Target: a density of 8.840 g/cm³ for HfTi2N3 (P-3m1), within 0.020 g/cm³. The setting varied is biaxial strain in the (11-20) plane, and each run is carried out with PBEsol in VASP. Calculations can be carried out only at -1.6, -0.8, 0, +0.8 and +1.6 %, so any answer is restricted to these settings.

Starting at +0.8 % gives a value of 8.637 g/cm³.

At this point the result is too low. It is known that stretching a crystal usually lowers its density, so the search moves to 0 %, obtaining 8.732 g/cm³.

A linear estimate from the last two results puts the target at roughly −0.91 %, so the next run is at −0.8 %. It gives 8.828 g/cm³.

That is within the tolerance of the target value, and no further runs are needed.